## Picking a crystal by its mean nearest-neighbour distance among crystals that contain lead

The goal: among 8 crystals that contain lead, find a mean nearest-neighbour distance of 1.612 Å. Within 0.020 Å is fine. The mean nearest-neighbour distance comes from PET-MAD-S 1.6, run in UPET 0.3.1, candidate by candidate. Here's the mean atomic mass of each candidate. That part is known already.

```json
[
  {"candidate": "CdPb3S4 (R-3m)", "mean atomic mass (u)": 107.78},
  {"candidate": "K2Na2Pb2P3N (Fmm2)", "mean atomic mass (u)": 64.55},
  {"candidate": "SiGe2Pb (P-4m2)", "mean atomic mass (u)": 95.14},
  {"candidate": "Si3Pb2 (Cm)", "mean atomic mass (u)": 99.73},
  {"candidate": "SnPb2TeSe2 (I4/mmm)", "mean atomic mass (u)": 136.44},
  {"candidate": "Mg2Pb3SeS4 (Imm2)", "mean atomic mass (u)": 87.74},
  {"candidate": "Cd3Pb3B2C2 (P-6m2)", "mean atomic mass (u)": 100.45},
  {"candidate": "PbBPF10 (P-62m)", "mean atomic mass (u)": 33.77}
]
```

Earlier results on crystals that contain lead tell us something. Mean atomic masses and mean nearest-neighbour distances mostly rise together there. A higher mean atomic mass points to a larger mean nearest-neighbour distance. That guides the search. First candidate: Si3Pb2. Result: 2.508 Å. Above target. Next is PbBPF10, whose mean atomic mass is lower, at 33.77 u. We get 1.600 Å. That matches 1.612 Å. This is the one. It took two runs.